We want to find the thickness of a hydrogen-capped film with (111) faces that brings the electron affinity of Si (diamond) to 3.97 eV, with a tolerance of 0.01 eV, using PBEsol calculations in VASP 6.6.1. The setting cannot be varied freely here, because results can be obtained at 9.5, 12.6, 15.8 and 18.9 Å and at no other values.

Starting at 15.8 Å, we find 3.93 eV. We are below the target and do not yet know the direction to move in, so we calculate at 18.9 Å as well and get 3.97 eV. The result is within the tolerance of the target, so we stop here, having made two runs.